Electron affinity across films with (010) faces: a screening study

Using PBEsol in SIESTA 5.4.2, candidates from 13 films with (010) faces are calculated one after another to find an electron affinity of 3.744 eV, within 0.100 eV. All calculations start from structures previously relaxed with r2SCAN.

Listed below is the band gap of every candidate, as obtained in earlier calculations.

| candidate | crystal structure | film | band gap (eV) |
|---|---|---|---|
| ZrHfSe4(010) | P2_1/m | 4.0 Å | 1.51 |
| Sc2AlIn3N6(010) | C2/m | 9.6 Å | 0.44 |
| SrSnS2(010) | P2_1/c | 11.7 Å | 1.62 |
| Na2HfZnO4(010) | C2/m | 6.3 Å | 2.44 |
| Ga2InSb3(010) | Imm2 | 13.5 Å | 0.58 |
| Lu2Se3(010) | Immm | 5.5 Å | 1.86 |
| Cu2GeS3(010) | Imm2 | 5.5 Å | 0.15 |
| ScInN2(010) | Pmc2_1 | 12.2 Å | 1.22 |
| SiO2(010) | Cc | 4.4 Å | 5.67 |
| Zn5TeSeS3(010) | Imm2 | 5.9 Å | 1.62 |
| BaSnS2(010) | P2_1/c | 18.1 Å | 1.84 |
| LaLuY2O6(010) | Cm | 5.5 Å | 2.78 |
| HfO2(010) | Pca2_1 | 15.0 Å | 3.66 |

For films with (010) faces, earlier results point to a link: a larger band gap usually comes with a smaller electron affinity. The search uses this as a guide. The search opens with BaSnS2(010), which gives 1.807 eV. Since the result is below the target, the next candidate has a smaller band gap. The choice is Cu2GeS3(010) (0.15 eV), which gives 4.839 eV. The last two results, joined by a straight line, point to a band gap near 0.76 eV. Next is Ga2InSb3(010), whose band gap of 0.58 eV is closest, and it gives 3.835 eV. This crystal is the one the search was looking for, found after three runs.